This section looks for the biaxial strain in the (10-10) plane at which the band gap of Ba2NaLiAs2 (P-62m) comes to 0.63 eV (to within 0.01 eV). The calculations use PBE in CP2K. Runs are possible at -3, -1.5, 0, +1.5 and +3 % and at no other settings.

The search starts at 0 %. The result there is 0.68 eV. The result exceeds the target, but it does not tell us which way to go. A second run at −3 % gives 0.56 eV. A straight line through the last two runs reaches the target at about −1.3 %. The nearest available setting is −1.5 %, which gives 0.63 eV. Since this is close enough to 0.63 eV, the search ends at this point.